Worked example: choosing among indium-doped crystals by substitution energy

In this exercise we search among 14 indium-doped crystals for one whose substitution energy is 3.810 eV within 0.200 eV. Each candidate is calculated in turn with PBEsol in the unnamed code. From earlier calculations we have the distance to the site's neighbours for each candidate. These values are shown below.

```json
[
  {"candidate": "Si3GeSn2N8", "crystal structure": "Pm", "defect": "In-doped, cell of 28 atoms", "mean distance to neighbours (Å)": 2.0577},
  {"candidate": "Al5Mo", "crystal structure": "P6_322", "defect": "In-doped, cell of 36 atoms", "mean distance to neighbours (Å)": 2.8332},
  {"candidate": "MgSnAsP", "crystal structure": "I2_12_12_1", "defect": "In-doped, cell of 32 atoms", "mean distance to neighbours (Å)": 2.5842},
  {"candidate": "CaTiGeO5", "crystal structure": "C2/c", "defect": "In-doped, cell of 32 atoms", "mean distance to neighbours (Å)": 2.1291},
  {"candidate": "HfTi2WO8", "crystal structure": "Cmm2", "defect": "In-doped, cell of 24 atoms", "mean distance to neighbours (Å)": 2.1600},
  {"candidate": "GaAgTe2", "crystal structure": "I-42d", "defect": "In-doped, cell of 32 atoms", "mean distance to neighbours (Å)": 2.7905},
  {"candidate": "V2AuPdS4", "crystal structure": "P-3m1", "defect": "In-doped, cell of 32 atoms", "mean distance to neighbours (Å)": 2.4960},
  {"candidate": "LaLuF6", "crystal structure": "P2/m", "defect": "In-doped, cell of 32 atoms", "mean distance to neighbours (Å)": 2.2969},
  {"candidate": "MgCd2Se3", "crystal structure": "Cmc2_1", "defect": "In-doped, cell of 24 atoms", "mean distance to neighbours (Å)": 2.6890},
  {"candidate": "Pt7Ir", "crystal structure": "Cmmm", "defect": "In-doped, cell of 32 atoms", "mean distance to neighbours (Å)": 2.7905},
  {"candidate": "Y2CdS4", "crystal structure": "spinel", "defect": "In-doped, cell of 28 atoms", "mean distance to neighbours (Å)": 2.5540},
  {"candidate": "KMgScN2", "crystal structure": "P-4m2", "defect": "In-doped, cell of 40 atoms", "mean distance to neighbours (Å)": 2.1910},
  {"candidate": "MgGa3Ni4", "crystal structure": "R-3m", "defect": "In-doped, cell of 32 atoms", "mean distance to neighbours (Å)": 2.5763},
  {"candidate": "IrRuSi2", "crystal structure": "P4/mmm", "defect": "In-doped, cell of 32 atoms", "mean distance to neighbours (Å)": 2.8359}
]
```

For indium-doped crystals, earlier results indicate that distance to the site's neighbours and substitution energy mostly run against each other. A larger distance to the site's neighbours tends to mean a smaller value of substitution energy, and we let this steer the search.

1. For In-doped Y2CdS4, our first candidate, the result is 0.460 eV.
2. That falls short, so we pick a candidate with a smaller distance to the site's neighbours, namely In-doped HfTi2WO8 (2.1600 Å), which yields 3.690 eV.

In-doped HfTi2WO8 meets the target with 3.690 eV, after two runs.